The goal is to find, among 13 crystals that contain indium, one with a Debye temperature of 306.07 K to within 10.00 K. We compute the Debye temperature candidate by candidate, using PBEsol in VASP.

Each candidate comes with a known mean atomic mass:

| candidate | structure | mean atomic mass (u) |
|---|---|---|
| Al2GaInSb4 | P-42m | 90.7 |
| InTe | Pnnm | 121.2 |
| Sc3InO | Pm-3m | 53.1 |
| Y2ScInN4 | C2/m | 49.2 |
| ScInNi2 | Heusler | 69.3 |
| AlGaIn2As4 | P-42m | 78.3 |
| ZnIn2Se2S2 | Cmm2 | 73.9 |
| Y2Sc2InN5 | C2/m | 45.3 |
| Ga4In3As7 | R3m | 82.0 |
| YInN2 | I4_1/amd | 57.9 |
| AlIn2Sb2As | I-4m2 | 95.8 |
| LiInO2 | P4_12_12 | 38.4 |
| Sc2AlIn3N6 | P31m | 45.4 |

Because earlier results for crystals that contain indium show a higher mean atomic mass mostly paired with a lower Debye temperature, the mean atomic mass guides which candidate to try. First up is InTe, at 198.49 K. The result lies below the target. The next candidate therefore has a lower mean atomic mass, namely AlIn2Sb2As at 95.8 u, and gives 232.12 K. A linear estimate from the last two results suggests a mean atomic mass of roughly 39.9 u. The nearest remaining candidate is LiInO2, with 38.4 u, and it gives 302.44 K. That matches 306.07 K, so the search ends here after three runs.